Search over share of Se replaced by S for the target band gap of CdSe (wurtzite)

This memo records a search for the share of Se replaced by S at which CdSe (wurtzite) has a band gap of 1.32 eV, within 0.03 eV, using vdW-DF-cx in SIESTA. The crystal structures were relaxed beforehand with a different method, PBEsol. The set of permitted settings is 0, 25, 50, 75 and 100 %. Runs outside this set are not possible.

A first calculation at 50 % returns 0.95 eV.

This is below the target. One run does not show which direction to go, so a second run is made at 100 %. It gives 1.30 eV. The result meets the target of 1.32 eV within tolerance. The search ends after two runs.